We want to find the biaxial strain in the (001) plane at which ZnS (zinc blende) has a mean nearest-neighbour distance of 2.317 Å, within 0.001 Å. The runs are done with PBEsol, using Quantum ESPRESSO. The calculations are limited to a fixed set of settings, namely -1.2, 0, +1.2 and +2.4 %, and no values in between are available.

The first calculation is done at +1.2 %. It gives 2.324 Å.

The value so far is too high. Since stretching a crystal usually moves its atoms apart, the next setting should lie on the side this indicates, and so we take -1.2 %, which gives 2.310 Å.

A straight line through the last two runs reaches the target at about 0.0 %. The nearest available setting is 0 %, and it gives 2.317 Å.

With this the target of 2.317 Å is reached within the tolerance, and the search ends after three runs.